Our goal is a volume per atom of 26.60 Å³ for Na2Mg5Sn3 (I4/mmm), within 0.02 Å³, and the setting we can change is the biaxial strain in the (001) plane. We find it by running MACE-MPA-0 calculations in MACE. Before we look for an answer, keep in mind that calculations can only be run at a fixed set of settings, namely 0, +0.75, +1.5 and +2.25 %.

To start, we run the calculation at 0 %. It gives 26.19 Å³. At this point the result is too low. Here a basic fact helps us: stretching a crystal usually gives it more volume. Following it, we choose +1.5 % for the next run and obtain 26.48 Å³. A straight line through the last two runs reaches the target at about +2.12 %. The nearest setting available is +2.25 %, and it gives 26.61 Å³. Because this is within the tolerance, the search is finished after three runs.

It helps to see all the runs side by side, so they are summarized below in the order in which they were done.

| strain (%) | volume per atom (Å³) |
|---|---|
| 0 | 26.19 |
| 1.5 | 26.48 |
| 2.25 | 26.61 |